**Tuning the mean nearest-neighbour distance of NbBiC2 (P6_3mc) by pressure**

Problem: find the pressure at which the mean nearest-neighbour distance of NbBiC2 (P6_3mc) reaches 2.1000 Å within 0.0005 Å. The mean nearest-neighbour distance is calculated with PET-OMAD-S+D3(BJ) in UPET. Only the settings 0, 0.5, 1 and 2 GPa can be computed.

The search begins at 1 GPa, where the value obtained is 2.0974 Å.

The current result is too low, and pressure usually brings the atoms closer together. The search therefore moves to 0 GPa. Result: 2.1021 Å.

From the last two runs a linear estimate gives about 0.45 GPa, so the next run is at 0.5 GPa, the nearest setting to it. It returns 2.0997 Å.

The deviation from 2.1000 Å is within the tolerance. The search is complete after three runs.